Here's the question: at which biaxial strain in its plane does the mean nearest-neighbour distance of GeSnSe4 (single layer) reach 2.608 Å, to within 0.001 Å? We answer it with PET-OMAD-S calculations in UPET 0.3.1. Our options for the calculation are 0, +0.8, +1.6 and +2.4 %. Any answer has to be one of these.

At 0 %, the first calculation comes out at 2.593 Å. We are too low at this point. The physics helps here: stretching a crystal usually moves its atoms apart. So we move to +0.8 %, and that gives 2.600 Å. If the change were linear, the target would be at about +1.71 %. Nearest to that is +1.6 %, and the run there gives 2.608 Å. That is within the tolerance, so we stop.